**A wanted change in volume per atom among point defects in crystals that contain tellurium**

We calculate the change in volume per atom of 8 point defects in crystals that contain tellurium one after another, with PBEsol in the unnamed code, until one lands within 0.20 % of 3.77 %. From earlier calculations, the candidates have the following distances to the site's neighbours:

```
candidate    crystal structure                      defect  mean distance to neighbours (Å)
GaAgTe2                  I-42d                    6.25% As                             2.47
GaInCuAgTe4                I-4                      20% Hg                             2.79
In7Te10                    R32  Sb-doped, cell of 34 atoms                             2.82
MgZn4Te2Se3                 Cm                    11.1% As                             2.39
Cu2HgSnTe4               I-42m                      25% Pb                             3.07
In4CuAg3Te8                P-4  As-doped, cell of 32 atoms                             2.52
Y4TeSe2                   R-3m                       25% P                             2.75
Ag2SiTe3                Cmc2_1  Hg-doped, cell of 36 atoms                             2.84
```

Earlier results for point defects in crystals that contain tellurium show a trend: the distances to the site's neighbours and changes in volume per atom mostly rise together. This trend steers the choice of the next candidate.

The first calculation treats As-doped In4CuAg3Te8 and yields -1.61 %.

The value is too low. Next comes Hg-doped Ag2SiTe3, with a larger distance to the site's neighbours of 2.84 Å, and it gives 1.13 %.

That is too low, so the next candidate has a larger distance to the site's neighbours: Cu2HgSnTe4 with 25% Pb, at 3.07 Å. It gives 9.44 %.

No candidate is left to try in the range that matters. The rule guiding the search, together with the results so far, puts the distance to the site's neighbours of the wanted crystal between 2.84 Å and 3.07 Å. The closest value so far is 1.13 %, for Hg-doped Ag2SiTe3. The search ends here.